## Search of crystals that contain scandium by effective electron mass

Goal: an effective electron mass of 0.76 mₑ, within 0.08 mₑ. Candidates: 11 crystals that contain scandium. Method: r2SCAN in GPAW 26.7.0, one candidate per run. The table below gives the minimum direct gap for each candidate. The values come from earlier calculations.

```
candidate           minimum direct gap (eV)
BaSrScNbO6 (R3)                        3.39
Sc3Al2InN6 (Pmm2)                      1.44
LuScO3 (P3m1)                          4.41
Y2Sc2AlN5 (C2/m)                       1.46
LaScAl2O6 (P-3m1)                      4.23
LaScTa2O8 (P2)                         4.57
LuScSi2O7 (C2/c)                       5.02
Mg2ScNbO6 (P4/mmm)                     2.51
YScInN3 (Imm2)                         1.99
YSc2InN4 (P2/m)                        1.22
ScIn3N4 (Pc)                           1.19
```

For crystals that contain scandium, those with a larger minimum direct gap mostly have a larger effective electron mass. This guides the choice.

We begin with LuScSi2O7 and get 2.97 mₑ. The result is above the target. We pick a crystal with a smaller minimum direct gap. This is Y2Sc2AlN5, at 1.46 eV. It gives 0.31 mₑ. A straight line through the last two results puts the target at a minimum direct gap of about 2.06 eV. Of those left, YScInN3 comes nearest, with 1.99 eV. It gives 0.43 mₑ. The last two results give a straight line. The target lies at a minimum direct gap of about 3.45 eV. Of the candidates left, BaSrScNbO6 is closest (3.39 eV). It gives 0.71 mₑ. This crystal matches the target. The search ends.